For Si5Ge (Imm2), the pressure is sought at which the lattice parameter a equals 3.7845 Å within a tolerance of 0.0050 Å. The calculations use LDA in CP2K 2026.2. At settings other than 0, 2, 4, 6 and 8 GPa, no runs could be done.

Starting at 2 GPa, one obtains 3.8087 Å. It is known that pressure usually shortens the lattice parameters. With the current value too high, the search therefore moves to 4 GPa, where the result is 3.7849 Å. With this value the tolerance is met, and the search is complete.